Runs with PBEsol in VASP were carried out on ZnPt3 (Cu3Au type) to find the thickness of a film with (111) faces that gives a surface energy of 1.68 J/m², within 0.01 J/m². Runs are possible at 4.5, 6.7, 8.9 and 11.2 Å and at no other settings.

A first run was made at 8.9 Å, giving 1.71 J/m². This value is too high, and from a single run the direction of the correction cannot be told, so a second run was made at 6.7 Å. It gave 1.74 J/m². Since the last step moved away from the target, a run on the other side, at 11.2 Å, was made and gave 1.68 J/m². The result lies within the tolerance of the target, and no further runs are made. In total, three runs were required.